## Which share of Nb replaced by Ta gives NbP (I4_1md) the wanted mean nearest-neighbour distance

Question: for which share of Nb replaced by Ta is the mean nearest-neighbour distance of NbP (I4_1md) equal to 2.5034 Å, within 0.0007 Å? I settle it with calculations at the LDA level in SIESTA. For the calculations, I am limited to 0, 25, 50, 75 and 100 %.

Starting at 100 %, I get 2.4946 Å. Starting from the extreme setting gave a value that is too low, so I move inward to 75 %. The result is 2.4967 Å. The direction was right, the step too small, so I try 50 % further on, which gives 2.4993 Å.

From the last two points, a straight line gives roughly 11 %. The closest setting I can use is 0 %, and it gives 2.5079 Å. A linear estimate from the last two runs puts the target at about 26 %. I use the nearest setting, 25 %, and obtain 2.5032 Å. This satisfies the tolerance, so no further run is needed.

All runs from the steps above are listed below in the order I made them.

```
share replaced (%)  mean nearest-neighbour distance (Å)
100                                              2.4946
75                                               2.4967
50                                               2.4993
0                                                2.5079
25                                               2.5032
```